The question is this. At which pressure does the density of GeSn2C (P-4m2) reach 6.344 g/cm³, within 0.020 g/cm³? Calculations with LDA in SIESTA will answer it. Only the settings 0, 2, 4 and 6 GPa can be computed. Values between them are not available.

A first calculation at 4 GPa yields 6.489 g/cm³. The current value is too high. We recall that pressure raises the density. This points to 0 GPa as the next setting, and the calculation gives 6.198 g/cm³. A straight line through the last two runs reaches the target at about 2.0 GPa. The nearest available setting is 2 GPa. It gives 6.350 g/cm³. This lies within the tolerance of the target, so the search ends.